Among 12 crystals that contain tin, I look for a formation energy of -0.421 eV/atom within 0.100 eV/atom. Each candidate is calculated in turn with SevenNet-0 in SevenNet. The table gives the volume per atom of every candidate, as obtained in earlier calculations.

| candidate | structure | volume per atom (Å³) |
|---|---|---|
| BaHfSnPbO6 | I-4 | 14.40 |
| SrCaTiSnO6 | P4mm | 13.01 |
| TiCo2Sn | Heusler | 14.12 |
| ZnSnN2 | R3m | 14.05 |
| Si3GeSn2 | Imm2 | 25.43 |
| TiMo2SnS8 | C2/m | 20.74 |
| CuAu3Sn4 | Pmma | 22.80 |
| BaCaSn2O6 | P4/mmm | 14.05 |
| CaSnO3 | R-3 | 13.86 |
| NbSnPb2O6 | Pmm2 | 16.47 |
| CeCuSn | P6_3/mmc | 23.30 |
| V6SnSb | Pm-3 | 15.18 |

Earlier results for crystals that contain tin show that those with a larger volume per atom mostly have a higher formation energy. I use this trend to guide the choice of the next candidate. Si3GeSn2 is calculated first and gives 0.112 eV/atom. The value lies above the target, so I select CeCuSn, with a smaller volume per atom of 23.30 Å³. I find -0.482 eV/atom. This crystal is the one sought, as its value is close enough to -0.421 eV/atom to meet the tolerance.